Using PBEsol in the unnamed code, we compute the formation energy of 12 crystals of three elements one by one until a candidate reaches -0.36 eV/atom within 0.05 eV/atom.

The following table collects the mean nearest-neighbour distance of each candidate as obtained in earlier calculations.

| candidate | mean nearest-neighbour distance (Å) |
|---|---|
| AlGa7As8 (P-4m2) | 2.4511 |
| Ag3PO4 (Pnma) | 1.8328 |
| HfTiS4 (P-4m2) | 2.4597 |
| In3Sb2As (P3m1) | 2.7372 |
| Ni3Ag3Sn2 (Pm) | 2.5878 |
| HfCo6Ge6 (P6/mmm) | 2.4236 |
| Zn2CuO3 (Imm2) | 1.9441 |
| GaCuO2 (Pna2_1) | 1.8774 |
| InCuAg2 (Pmm2) | 2.8013 |
| HgGeSb2 (R3m) | 2.6854 |
| Pb6SeS5 (P-6m2) | 2.8876 |
| CrBiO3 (R32) | 2.0681 |

We select candidates using earlier results for crystals of three elements, in which a larger mean nearest-neighbour distance mostly accompanies a higher formation energy. Our first calculation, for CrBiO3, gives -1.43 eV/atom. The value falls short of the target. We therefore choose In3Sb2As, whose mean nearest-neighbour distance is larger at 2.7372 Å, and obtain -0.08 eV/atom. From a straight line through the two most recent results, the target corresponds to a mean nearest-neighbour distance of about 2.5984 Å. The closest remaining crystal is Ni3Ag3Sn2 (2.5878 Å), with a result of -0.01 eV/atom. With Ni3Ag3Sn2, the value moves the wrong way, which shows that factors besides the mean nearest-neighbour distance matter. We proceed with further candidates. Since the result is too high, the next candidate has a smaller mean nearest-neighbour distance. HfCo6Ge6 (2.4236 Å) gives -0.39 eV/atom. With this result inside the tolerance, the search identifies this crystal and concludes after four runs.